### Selection of crystals that contain lithium by refractive index at 589 nm with excitons

For 9 crystals that contain lithium, the refractive index at 589 nm with excitons is not yet known. The crystal that reaches 2.427, within 0.020, is located by calculating the candidates successively with HSE06+BSE in VASP. All structures used here were first relaxed with r2SCAN.

Previous calculations have established the energy of the first bright exciton of all candidates. The values are collected in the table that follows.

```
candidate         structure  first bright exciton (eV)
LiAlO2                I-42d                      6.226
LiTaO3     cubic perovskite                      4.230
LiIO3                  P6_3                      4.261
LiNbO3                  R-3                      4.537
Li2BeSnS4               I-4                      3.292
LiAlO2             I4_1/amd                      7.825
Li2O           antifluorite                      6.205
LiAlO2                 R-3m                      7.885
LiAlC2O6                R-3                      5.639
```

For crystals that contain lithium, previous results indicate that the refractive index at 589 nm with excitons is mostly lower where the energy of the first bright exciton is higher. The choice of the next candidate is based on this trend.

The first candidate is LiAlO2 (R-3m), for which the refractive index at 589 nm with excitons comes out as 1.794.

A lower energy of the first bright exciton is called for, as the last value was too low. For LiTaO3, with an energy of the first bright exciton of 4.230 eV, the calculation gives 2.290.

As the result falls short of the target, the next candidate should have a lower energy of the first bright exciton. Li2BeSnS4, with 3.292 eV, gives 2.420.

This crystal is the one sought, and the search concludes after three runs.